## A step-by-step screen of crystals of space group P4mm for a wanted elastic constant C44

Here we search among 15 crystals of space group P4mm for a crystal with an elastic constant C44 of 102.18 GPa, give or take 3.00 GPa. Each candidate is calculated separately with EAM in LAMMPS 22 Jul 2025.

For each candidate we also know the volume per atom from previous calculations. These values are collected in the following table.

| candidate | volume per atom (Å³) |
|---|---|
| FeNi4Pd2Pt | 12.34 |
| CoNi2Pt | 11.74 |
| Fe2Co3Pd3 | 12.74 |
| Fe2Co2NiPt | 11.49 |
| Fe2Ag3Pd3 | 14.95 |
| Fe2Co2Ni3Pt | 11.40 |
| Fe2Co3Cu2Pt7 | 12.85 |
| Fe5Co4Ni3Pt2 | 11.49 |
| FeCo2Ni3 | 11.09 |
| CoCu2Pt | 12.14 |
| ZrTaCu2 | 15.35 |
| Ti2TaAl11Ni2 | 16.03 |
| FeCo2Ni | 11.19 |
| Ti7Al4Ag3 | 17.53 |
| Co3Ni4Cu | 11.10 |

Earlier work on crystals of space group P4mm shows a trend that helps here, since a larger volume per atom tends to come with a lower elastic constant C44. Following this trend, we can pick the next candidate more sensibly.

We begin with CoNi2Pt, whose elastic constant C44 comes out as 98.22 GPa.

Since the result is too low, the next candidate should have a smaller volume per atom. Fe2Co2Ni3Pt, at 11.40 Å³, gives 101.72 GPa.

That is close enough to 102.18 GPa, which makes this crystal the one we wanted. We needed two runs to find it.